## Finding a crystal with a required volume per atom among crystals that contain indium

This section shows how to search a set of 13 crystals that contain indium for a volume per atom of 12.7 Å³, within 0.5 Å³. The volume per atom of each candidate is calculated in turn with PBE+U in VASP 6.6.1. The table below gives the mean atomic mass of each candidate, which is known in advance.

| candidate | structure | mean atomic mass (u) |
|---|---|---|
| Cr2In2O7 | R-3m | 40.51 |
| Gd5In11Ni6 | Cmmm | 109.16 |
| Sr2In2NiO6 | Cmce | 50.87 |
| Gd4Ga6In6Ni | Im-3m | 105.59 |
| V2In4O9 | Pbam | 47.01 |
| EuIn4Ni | P2_1/m | 111.66 |
| In2Co2O5 | P6_3/mmc | 47.50 |
| Eu2Zn2In | P4/mbm | 109.90 |
| Gd5In4Pd2 | Pbam | 132.58 |
| V3Ga2InO9 | P2_1 | 36.74 |
| Zn2CrInO5 | P6_3/mmc | 41.95 |
| RbMn2InF10 | Pmma | 35.72 |
| MnInTl4F9 | Pmc2_1 | 77.22 |

For crystals that contain indium, earlier results suggest a simple rule: where the mean atomic mass is higher, the volume per atom is mostly larger as well. We let this rule guide the search.

A first calculation is made for Cr2In2O7. The result is 11.3 Å³.

Since the value is too low, the next candidate should have a higher mean atomic mass. We take Sr2In2NiO6 (50.87 u) and find 14.9 Å³.

From a straight line through the last two results we estimate a mean atomic mass of about 44.54 u. The best match among the remaining crystals is V2In4O9 (47.01 u), for which we find 16.1 Å³.

Contrary to the rule of thumb, V2In4O9 moves the result away from the target. We should keep in mind that other factors besides the mean atomic mass play a part. We are above the target, so we look for a lower mean atomic mass. The choice falls on Zn2CrInO5, with 41.95 u, which gives 12.4 Å³.

Since the value lies within the tolerance, this is the crystal we set out to find. In total the search required four runs.